**Solving for the share of Sn replaced by Ti at which SnS2 (CdI2 type) reaches a target band gap**

The share of Sn replaced by Ti is varied for SnS2 (CdI2 type). The aim is a band gap of 0.58 eV, with a tolerance of 0.01 eV. VASP computes each run with LAK. The geometry of each crystal was first relaxed with r2SCAN+D3(BJ). Only the following settings can be computed: 0, 33.3, 66.7 and 100 %.

The first run is at 100 %. It gives 0.36 eV.
An extreme setting was tried first. The value there is too low. Only one direction is left open. Setting 66.7 % is run next. It yields 0.58 eV.
This matches the target of 0.58 eV within the tolerance. The search ends after two runs.